### Finding the biaxial strain in the (001) plane that gives LaAlSi (I4_1md) the in-plane stress I want

The aim is to locate the biaxial strain in the (001) plane for which the in-plane stress of LaAlSi (I4_1md) comes to 1.7 GPa within 0.4 GPa, using LDA in GPAW 26.7.0. Runs are only possible at -2.4, -1.2, +1.2 and +2.4 %, so the answer has to come from one of those settings.

The first run, at -1.2 %, gives -2.1 GPa.

The value so far is too low, and since more stretching needs more tensile stress, the next setting to try is +1.2 %, which gives 1.7 GPa.

The result is within the tolerance, which ends the search after two runs.